### Tuning the volume per atom of W7Mo (P-4m2) by strain along [110] under uniaxial stress

At which strain along [110] under uniaxial stress does the volume per atom of W7Mo (P-4m2) reach 16.700 Å³, within 0.020 Å³? This is answered here by calculations with EAM in LAMMPS 22 Jul 2025. For reference, the available settings are -3, -1.5, 0, +1.5 and +3 %, and no others.

The search starts at 0 %, with a result of 16.606 Å³. So far the result is too low, and stretching a crystal usually gives it more volume. The search therefore continues with +3 %, and the value becomes 16.800 Å³. The last two points define a straight line that meets the target at about +1.5 %. At +1.5 %, the closest available setting, the value is 16.704 Å³. That is close enough to the target of 16.700 Å³, and the search stops here.